Search of crystals of space group Pmn2_1 for a crystal of given mean nearest-neighbour distance

Using HSE06 in the unnamed code, I calculate the mean nearest-neighbour distance of one candidate at a time, looking among 12 crystals of space group Pmn2_1 for a value of 2.381 Å within 0.020 Å.

Below, I list the known mean atomic mass of every candidate.

| candidate | mean atomic mass (u) |
|---|---|
| CoPtSiGe | 88.68 |
| ZnCu2SiS4 | 43.60 |
| Ag3AsS4 | 65.85 |
| IrGeP | 98.61 |
| TiVO4 | 27.13 |
| HfNiSi2 | 73.34 |
| YSc3O6 | 31.98 |
| GdYSc2O6 | 43.21 |
| YScO3 | 36.37 |
| ScTiO3 | 28.16 |
| ZrNiSi2 | 51.52 |
| CdCu2SiS4 | 49.48 |

Earlier results for crystals of space group Pmn2_1 show that those with a higher mean atomic mass mostly have a larger mean nearest-neighbour distance. I use this to guide the choice.

1. My first run is for YScO3. The mean nearest-neighbour distance is 2.166 Å.
2. That is too low, so I turn to a crystal with a higher mean atomic mass: HfNiSi2, at 73.34 u. It gives 2.434 Å.
3. From a straight line through the two latest results, the target lies near a mean atomic mass of 66.03 u. Ag3AsS4, with 65.85 u, is closest and gives 2.321 Å.

Outcome: no match. By my results and the rule guiding the search, the wanted mean atomic mass lies between 65.85 u and 73.34 u. None of the candidates I have not yet tried falls inside those bounds. The closest was HfNiSi2, at 2.434 Å.